We want the share of Si replaced by Ge at which the maximum atomic spin moment of CoSi (CsCl type) reaches 0.703 μB, within 0.010 μB. PBEsol calculations in VASP 6.6.1 answer this. The runs exist for 0, 25, 50, 75 and 100 %, and for no other settings.

We start at 75 %. The result is 0.625 μB. We fall short of the target. A second run at 50 % shows the direction. It gives 0.575 μB. Wrong direction. We switch to 100 % on the other side and get 0.699 μB. This meets the target of 0.703 μB. The search ends.

The table lists every run above in the order it was made.

```
share replaced (%)  max. spin moment of an atom (μB)
75                                             0.625
50                                             0.575
100                                            0.699
```